We searched for the biaxial strain in the (001) plane that brought the strain normal to the plane of GaInP2 (P-4m2) to −2.178 %, to within 0.200 %, using MACE-MPA-0 calculations in MACE. Only a fixed set of settings was available for the simulations: -2, -1, +1 and +2 %.

The search began at −1 %, which gave 1.094 %. With the current value too high, the search drew on a basic fact: a crystal that is stretched in a plane usually gets thinner across it. Following it, the next run was made at +2 % and gave −2.051 %. With that, the target of −2.178 % was met, and the search stopped.